The question was at which biaxial strain in the (100) plane the density of PtS (P4_2/mmc) reaches 9.61 g/cm³, to within 0.03 g/cm³. I've tried to answer it with MACE-MPA-0 calculations in MACE 0.3.16. I should mention that I'm limited to -3, -1.5, 0, +1.5 and +3 %, and runs at any other setting aren't possible.

The first run, at -1.5 %, gave 10.02 g/cm³.

Because stretching a crystal usually lowers its density, a value that is too high tells you which side of the range to search. I therefore went to 0 % and got 9.88 g/cm³.

A straight line through the last two runs reaches the target at about +2.9 %. The nearest available setting is +3 %, which gave 9.63 g/cm³.

That falls within the tolerance, so no further runs were needed.